Calculations with PBEsol in GPAW are performed on one candidate at a time to find which of 12 crystals of space group P4/mmm has a net spin moment per atom of 1.40 μB, within 0.07 μB. The following table lists the candidates together with their density of states near the Fermi level, taken from earlier calculations.

```
candidate  DOS within 0.2 eV of the Fermi level (states/eV per atom)
LaMnCu2                                                         0.71
Fe2Co5Ni                                                        1.11
Fe6NiPt                                                         0.99
BeFeCo2                                                         0.61
FeNi2Pd                                                         0.76
Co2NiCu                                                         1.29
TiNbSn2O6                                                       0.27
MnFeNi6                                                         0.77
CrMoN2                                                          0.74
FeCoO2                                                          0.87
MnCo3                                                           1.25
Co2PtSi3                                                        0.73
```

Among crystals of space group P4/mmm, a higher density of states near the Fermi level has been found in earlier results to go mostly with a larger net spin moment per atom, and the selection was guided accordingly.

The search is begun with LaMnCu2, giving 0.98 μB. The result lies below the target. Accordingly, FeCoO2, whose density of states near the Fermi level of 0.87 states/eV per atom is higher, is calculated next and gives 1.74 μB. Linear estimation based on the previous two results points to a density of states near the Fermi level of about 0.80 states/eV per atom. Accordingly, MnFeNi6, with 0.77 states/eV per atom, is calculated next, giving 1.20 μB. No further crystal was identified. From the results obtained so far and the rule used to guide the search, the desired crystal is expected to have a density of states near the Fermi level between 0.77 states/eV per atom and 0.87 states/eV per atom, yet none of the remaining candidates falls in this interval. The closest value was found for MnFeNi6, at 1.20 μB.